**Finding the pressure that gives MgGa2SiO6 (P-6m2) the wanted band gap**

Problem: at which pressure does the band gap of MgGa2SiO6 (P-6m2) reach 0.35 eV, to within 0.01 eV? We answer this with PBE calculations in SIESTA 5.4.2. Keep in mind that calculations are available only at 0, 1.5, 3 and 4.5 GPa, so the answer has to be one of these settings.

Starting at 1.5 GPa, we find 0.43 eV.

This is too high, and one run does not tell us which way to go. A second run at 0 GPa gives 0.35 eV.

At 0 GPa we obtain 0.35 eV, which is close enough to 0.35 eV. The search took two runs.